The task is to find which of 12 crystals of space group Immm has a transverse speed of sound of 2.90 km/s, within 0.06 km/s. Single-candidate runs with PBEsol in VASP 6.6.1 are used.

Table: volume per atom of the candidates, from earlier calculations.

| candidate | volume per atom (Å³) |
|---|---|
| Al8Ru3Os | 13.707 |
| ZrTa2C3 | 11.473 |
| VPt2 | 14.163 |
| Mg6SiGe2 | 21.314 |
| Hf3SnO8 | 12.333 |
| Cs3BrCl2 | 42.924 |
| VMo3 | 14.723 |
| Y2InN3 | 13.766 |
| Al8RuOs3 | 13.758 |
| NbPt2 | 15.515 |
| Sc2TeS2 | 24.176 |
| Hf3BN2 | 12.054 |

Trend for crystals of space group Immm from earlier results: larger volume per atom, mostly lower transverse speed of sound. The search follows this trend.

1. Starting with Y2InN3 gives 3.83 km/s.
2. Above target, so the next choice is Sc2TeS2, with a larger volume per atom of 24.176 Å³. It yields 2.88 km/s.

This is within the tolerance of the target, so this crystal is the one sought.